At what share of Si replaced by Ge does the lattice parameter c of W2MoSi6 (C222) reach 6.76 Å, within 0.01 Å? Calculations with PET-MAD-S 1.6 in UPET were used to find out. Bear in mind that we can only look at 0, 16.7, 50, 83.3 and 100 %, since those are the settings for which runs can be done here.

The search begins at 0 %, which gives 6.60 Å. The first run sat at one end of the available settings and its value came out too low. That leaves only the settings on one side, so the next run uses 50 %, which gives 6.68 Å. A straight-line estimate through the last two runs lands at about 100 %. Since 100 % is the nearest available setting, that was run next, giving 6.76 Å. The search is finished: the result lies within the tolerance, reached in three runs.

The following table gathers the runs described above, listed in the sequence in which they were made.

| share replaced (%) | c (Å) |
|---|---|
| 0 | 6.60 |
| 50 | 6.68 |
| 100 | 6.76 |